## On the choice of biaxial strain in the (001) plane for a given minimum direct gap of BaO2 (I4/mmm)

The aim is to find the biaxial strain in the (001) plane at which the minimum direct gap of BaO2 (I4/mmm) reaches 1.936 eV, within 0.008 eV. This is determined by a series of PBEsol calculations in GPAW. Calculations are available only at the following settings: -2.4, -1.2, 0, +1.2 and +2.4 %.

The search begins at 0 %, where the result is 2.001 eV. As the result exceeds the target and its dependence on the setting is not yet known, a second point is taken at +2.4 %, which gives 1.912 eV.

A linear estimate from the last two runs places the target near +1.8 %. The closest setting available is +1.2 %, which yields 1.954 eV. The settings +1.2 % and +2.4 % are neighbours, and the target of 1.936 eV lies between their results, but neither result is within the tolerance. The closer of the two is +1.2 %, with 1.954 eV. A linear interpolation between them reaches the target at about +1.7 %.